Target: a lattice parameter a of 6.526 Å for Ni3PtSi4 (R3), within 0.003 Å. Setting: share of Si replaced by Al. Method: PBE in CP2K. Calculations are available only at 0, 6.25, 12.5 and 25 %.

We start at 25 %. This gives 6.504 Å. The search began at an end of the available settings. That result falls short of the target. The next candidate is 6.25 %, on the only side left. It yields 6.543 Å. A straight line through the last two runs reaches the target at about 14.4 %. The nearest available setting is 12.5 %. It gives 6.526 Å. This is within the tolerance of the target, so the search stops.